For TiSiC2 (P3m1), we look for the biaxial strain in the (0001) plane that gives a volume per atom of 11.782 Å³, accepting a deviation of 0.020 Å³. The runs are done with MACE at the MACE-MPA-0+D3(BJ) level. No settings other than 0, +1, +2 and +3 % can be used for a run.

At 0 %, the first calculation gives 11.610 Å³. Known from physics: stretching a crystal usually gives it more volume. With the current value too low, the search moves to +2 % and obtains 11.938 Å³.

The last two runs, joined by a straight line, point to roughly +1.0 %. At +1 %, the nearest setting available, the result is 11.774 Å³. This is within tolerance. The answer is +1 %, where the value is 11.774 Å³ (target 11.782 Å³, three runs in total).

The following table summarises the runs in the sequence in which they were performed.

| strain (%) | volume per atom (Å³) |
|---|---|
| 0 | 11.610 |
| 2 | 11.938 |
| 1 | 11.774 |